**Selecting from crystals of three elements by volume per atom**

The aim was to find, among 9 crystals of three elements, a crystal with a volume per atom of 42.0 Å³ within 1.0 Å³. Calculations used r2SCAN in VASP, one candidate after another. The table lists the mean atomic mass of each candidate, which was already known.

| candidate | mean atomic mass (u) |
|---|---|
| LuSc3N4 (P-43m) | 46 |
| ZnTeO4 (P2/c) | 43 |
| Cu3SbTe4 (C2/m) | 103 |
| Rb2ICl (P4/mmm) | 83 |
| Nb12BiSb3 (Fm-3) | 106 |
| Cd2AsI (R3m) | 107 |
| SrBi2S6 (P-31m) | 78 |
| NbNiCu2 (F-43m) | 70 |
| Cs2PdI6 (I4/mmm) | 126 |

Among crystals of three elements, a higher mean atomic mass mostly goes with a larger volume per atom, according to earlier results. This trend guided the search.

1. The first calculation, for Nb12BiSb3, gives 18.6 Å³.
2. To raise the result, we chose Cs2PdI6, whose mean atomic mass is higher (126 u). This gives 42.6 Å³.

This is the crystal that was sought.